**BP (zinc blende): finding the pressure that gives the wanted change in volume per atom**

Runs with PET-MAD-S 1.6 in UPET are used to pin down the pressure at which the change in volume per atom of BP (zinc blende) equals −2.142 %, to within 0.200 %. For reference, the available settings are 2, 4, 6 and 8 GPa, and no others.

The first run, at 2 GPa, gives −1.156 %. Value too high on the first run, at the limit of the range. With only one side left to try, 6 GPa is the obvious next step. It returns −3.284 %. By a linear estimate the target sits at about 3.9 GPa, so the next run is at the nearest available setting, 4 GPa. Result: −2.248 %. This meets the target of −2.142 % to within the tolerance, and the search ends.